At which pressure does the lattice parameter c of MgSiN2 (I-42d) come to 7.90 Å, within 0.01 Å? We answer this with PBE calculations in Quantum ESPRESSO. Runs are possible only at 0, 2.5, 5 and 7.5 GPa.

Run 1 at 0 GPa gives 8.08 Å. It is known that pressure usually shortens the lattice parameters. With the value too high, the next setting is 2.5 GPa, and it gives 8.02 Å. The last two runs, joined by a straight line, point to about 7.5 GPa. The nearest setting available is 7.5 GPa, which gives 7.90 Å. This is within tolerance of the target, so the search ends.